### Finding the right pressure for the density of ZnCuSn2O6 (R3)

You wanted to know what pressure brings the density of ZnCuSn2O6 (R3) to 6.810 g/cm³, give or take 0.030 g/cm³. I ran PBE calculations in the unnamed plane-wave code to find out. The set-up only allows runs at 0, 4, 8 and 16 GPa, so I can't check any intermediate values.

To begin with I did a run at 0 GPa and got 6.496 g/cm³. Because pressure raises the density, a value that is too low tells you which side of the range to search. I therefore went to 4 GPa and got 6.671 g/cm³. A linear estimate from the last two points puts the target at roughly 7.2 GPa, so the next run was at 8 GPa, the closest available setting, giving 6.830 g/cm³. That falls within the tolerance, so no further runs were needed.